The volume per atom of MgSiO3 (R3c) should reach 8.49 Å³, within 0.01 Å³. The strain along [1-100] under uniaxial stress needed for this is found by PBE+D3(BJ) calculations in CP2K 2026.2. Calculations are available only at -2.4, -1.6, -0.8 and 0 %.

A first run at 0 % gives 8.53 Å³. The value so far is too high. Since stretching a crystal usually gives it more volume, the next setting is −0.8 %, which gives 8.49 Å³. With the target of 8.49 Å³ met within tolerance, no further run is needed. The search took two runs.